Finding the strain along [110] under uniaxial stress at which BaSrTi2O6 (P4mm) reaches a target volume per atom

The task is to tune the strain along [110] under uniaxial stress for BaSrTi2O6 (P4mm) until its volume per atom is 12.37 Å³, give or take 0.01 Å³. Each run is a PBEsol calculation in GPAW. Runs are possible only at -1.6, -0.8, 0, +0.8 and +1.6 %.

The first run is at 0 %. It gives 12.29 Å³. So far the value is too low. Physics helps here: stretching a crystal usually gives it more volume. The next run therefore uses +0.8 % and gives 12.33 Å³. The linear estimate from the last two runs is about +1.60 %. We take +1.6 %, the closest available setting. The result is 12.37 Å³. This meets the target of 12.37 Å³. The search took three runs.

All runs so far are collected in the table below, in order.

```
strain (%)  volume per atom (Å³)
0                          12.29
0.8                        12.33
1.6                        12.37
```